### Finding a chosen Debye temperature among crystals that contain lead

The aim is to find, among 11 crystals that contain lead, a crystal whose Debye temperature is 214.4 K, to within 10.0 K. Candidates are calculated one after the other using LDA in GPAW 26.7.0.

Earlier calculations already give the volume per atom for every candidate, as listed here.

| candidate | volume per atom (Å³) |
|---|---|
| CsPbI3 (cubic perovskite) | 46.1 |
| MgPb3Se4 (Pm-3m) | 26.0 |
| Pd3Pb (Cu3Au type) | 16.0 |
| PbS (rock salt) | 24.9 |
| TaPbNO2 (P4/mmm) | 12.9 |
| PbTe (rock salt) | 32.2 |
| BaPbO3 (cubic perovskite) | 15.2 |
| Mg3PbS4 (Pm-3m) | 19.4 |
| HfPdPb (half-Heusler) | 20.9 |
| SnPb (P4/mmm) | 27.4 |
| NbAlPb2O6 (Fm-3m) | 11.6 |

For crystals that contain lead, earlier results point to a simple pattern: the volume per atom and the Debye temperature tend to move in opposite directions. A larger volume per atom mostly means a lower Debye temperature, and the choice follows from that.

Starting with PbS (rock salt), the calculation gives 237.4 K.

To bring the value down, a crystal with a larger volume per atom is needed. MgPb3Se4, with a volume per atom of 26.0 Å³, gives 230.6 K.

That is too high, so the next candidate has a larger volume per atom: SnPb, with 27.4 Å³. It gives 117.7 K.

After three runs, the search ends without a match. The results so far and the rule that guided the search point to a volume per atom between 26.0 Å³ and 27.4 Å³, but none of the untried candidates falls in that range. The closest result was that of MgPb3Se4, at 230.6 K.